Here we search for the biaxial strain in the (010) plane at which the in-plane stress of ZnCu6Bi (Pmm2) equals 0.8 GPa to within 0.1 GPa, using PBE in VASP. We can only run the calculation at -2, -1, +1 and +2 %.

At -1 %, the first run gives -0.6 GPa.

The value so far is too low. Since more stretching needs more tensile stress, the next setting to try is +2 %, which gave 1.7 GPa.

Following a straight line through the last two runs, the target falls at about +0.8 %. So the next run is at +1 %, the nearest available setting, giving 0.8 GPa.

With that, the result is within the tolerance and the search is done.